This section looks for one among 8 crystals of space group Amm2 that contain phosphorus with a lattice parameter b of 8.5435 Å, within 0.0070 Å. Candidates are calculated one at a time with WC in GPAW 26.7.0. The mean atomic mass is already known for all candidates. It is given in the table below.

| candidate | mean atomic mass (u) |
|---|---|
| AlGaIn2AsP3 | 61.8 |
| Ga4SbP3 | 61.7 |
| Al2GaInP4 | 45.3 |
| In4SbP3 | 84.2 |
| Al4AsP3 | 34.5 |
| Al4As3P | 45.5 |
| Al4SbP3 | 40.3 |
| Ga4As3P | 66.8 |

For crystals of space group Amm2 that contain phosphorus, a higher mean atomic mass mostly goes with a larger lattice parameter b. The search uses this as a guide. The first candidate is Ga4SbP3. Its lattice parameter b comes out as 7.9846 Å. The value is too low. So the search moves to a higher mean atomic mass. The next candidate is In4SbP3 (84.2 u), which gives 8.5446 Å. The value is close enough to 8.5435 Å. This crystal is therefore the answer.